Calculations with PBEsol in Quantum ESPRESSO 7.5 are used to find the biaxial strain in the (001) plane at which NaInO (P4/mmm) attains a Fermi velocity of 5.95 ×10⁵ m/s, to within 0.02 ×10⁵ m/s. Calculations are available only at the settings -1, 0, +1 and +2 %.

The search begins at +1 %, where the result is 5.79 ×10⁵ m/s. As the value falls short of the target and the direction of change is not yet known, a further run at -1 % is made. It yields 6.11 ×10⁵ m/s. By a linear estimate through the last two points, the target lies at about 0.0 %. The next run therefore uses 0 % and gives 5.94 ×10⁵ m/s. The result therefore matches the target of 5.95 ×10⁵ m/s within the tolerance, and no further runs are needed.